## Crystals that contain aluminium: picking one by its formation energy

Our task is to find, among 11 crystals that contain aluminium, a crystal with a formation energy of -2.5237 eV/atom, within 0.1000 eV/atom. Each candidate gets its own SevenNet-l3i5 calculation in SevenNet 0.13.0. The table below collects the mean nearest-neighbour distance of each candidate, as earlier calculations give it.

```
candidate     structure  mean nearest-neighbour distance (Å)
MnAl2Ni          P4/mmm                                2.522
LuAl2InO6        P4/mmm                                1.994
AlAgPtRu2          I4mm                                2.656
AlFeCo2         Heusler                                2.470
LiAlSi     half-Heusler                                2.571
NdAlGe           I4_1md                                2.721
Al3InO6             R-3                                1.905
ScAlO3              R3c                                1.931
V3Al              Pm-3n                                2.475
AlNiRhIr            R3m                                2.494
AlPO4            P3_221                                1.574
```

Among crystals that contain aluminium, a larger mean nearest-neighbour distance mostly goes with a higher formation energy, judging by earlier results. That guides our choice here. We start with ScAlO3, and its formation energy comes out at -3.2310 eV/atom. That lands too low. We choose LuAl2InO6, which has a larger mean nearest-neighbour distance of 1.994 Å, and get -2.4939 eV/atom. That is the one we want, so we stop the search after two runs.